The density of In4SbP3 (P-43m) is to be brought to 4.488 g/cm³, within 0.020 g/cm³. The required share of In replaced by Ga is found by runs with MACE-MPA-0, done in MACE 0.3.16. Available settings: 0, 25, 50, 75 and 100 %. No other settings can be run.

The starting point is 0 %. There, 4.848 g/cm³ is found. Too high a value was returned by the first run. That run had been made at an extreme setting. For this reason the remaining candidates all lie on one side, and 50 % is taken next. The result is 4.690 g/cm³. Moving on in the same direction, 75 % is tried. It gives 4.582 g/cm³. A straight line through the last two results points to about 97 %. The closest available setting, 100 %, gives 4.478 g/cm³. The target of 4.488 g/cm³ is therefore reached within the tolerance. The search stops here.